## Searching crystals of three elements for a target minimum direct gap

Using HSE12s in VASP, we calculate the minimum direct gap of 8 crystals of three elements one at a time until we find one that reaches 1.3 eV within 0.1 eV. All crystal structures had first been relaxed with r2SCAN, and the calculations were then carried out on those structures.

For each candidate the mean atomic mass is already known, as the following table shows.

```
candidate	mean atomic mass (u)
LaAlO3 (R-3c)	43
GaAgTe2 (I-42d)	108
In3AsP2 (Imm2)	80
KNbO3 (R3m)	36
Ga3AsP2 (Imm2)	58
SnPbO3 (R-3)	75
SrSnO3 (cubic perovskite)	51
BaSnO3 (R-3)	61
```

Our choice is guided by earlier results for crystals of three elements, in which a higher mean atomic mass mostly went along with a smaller minimum direct gap.

The search opens with Ga3AsP2, whose calculated minimum direct gap is 2.4 eV. This is too high, so a crystal with a higher mean atomic mass is chosen next: SnPbO3, with a mean atomic mass of 75 u. It gives 4.4 eV. Against the rule of thumb, the result for SnPbO3 moved away from the target, so the mean atomic mass alone does not settle the matter. We proceed with the next step. As the last result is too high, we pick GaAgTe2, whose mean atomic mass of 108 u is higher, and find 1.3 eV. With this result inside the tolerance, we have found the crystal we were looking for.